Tuning the mean nearest-neighbour distance of Pd6SiGe2 (P-6) through the biaxial strain in the (0001) plane

We want the biaxial strain in the (0001) plane at which Pd6SiGe2 (P-6) has a mean nearest-neighbour distance of 2.455 Å, give or take 0.001 Å. To find it we run r2SCAN calculations with VASP. Now, runs can be done at -3.6, -2.4, -1.2 and 0 %, but not at any other setting.

Beginning at 0 %, the result is 2.482 Å. The value so far is too high, and since stretching a crystal usually moves its atoms apart, the next setting to try is −2.4 %, which gives 2.471 Å. The step was in the right direction but too small. At −3.6 %, further on, we get 2.455 Å. That is close enough, and with three runs made the search is finished.